Search among films that contain tungsten for a target density of states near the Fermi level

A density of states near the Fermi level of 0.51 states/eV per atom, within 0.02 states/eV per atom, is the target of this search among 9 films that contain tungsten. For each candidate, the density of states near the Fermi level is obtained from a separate r2SCAN calculation in the unnamed code.

Below, each candidate is listed with its mean nearest-neighbour distance from earlier calculations.

\begin{tabular}{lrrr}
\hline
candidate & crystal structure & film & mean nearest-neighbour distance (Å) \\
\hline
WP2(010) & Cmc2\_1 & 16.7 Å & 2.274 \\
WMoSi4(100) & Cmmm & 9.0 Å & 2.524 \\
TiWO4(100) & I-4m2 & 3.9 Å & 1.843 \\
AlWO4(010) & P2\_1/c & 4.5 Å & 1.805 \\
WMo8(101) & I4/mmm & 8.9 Å & 2.614 \\
W2SiGe(11-20) & P-6m2 & 7.8 Å & 2.494 \\
WMo(001) & Imma & 18.0 Å & 2.697 \\
WSiGe(010) & Pmmn & 12.1 Å & 2.592 \\
Ta5Nb2W7(100) & – & 11 Å, Nb at the surface & 2.704 \\
\hline
\end{tabular}

The choice of candidates is guided by earlier results for films that contain tungsten, in which a larger mean nearest-neighbour distance mostly goes with a higher density of states near the Fermi level. The search starts with AlWO4(010), which gives 0.18 states/eV per atom. A larger mean nearest-neighbour distance is sought in the next candidate because the last result lies below the target. This leads to WP2(010), with 2.274 Å, which gives 0.28 states/eV per atom. This result is below the target, so a crystal with a larger mean nearest-neighbour distance is taken next: WSiGe(010), whose mean nearest-neighbour distance is 2.592 Å. It gives 0.50 states/eV per atom. This crystal is therefore accepted as the one looked for, and the search is concluded.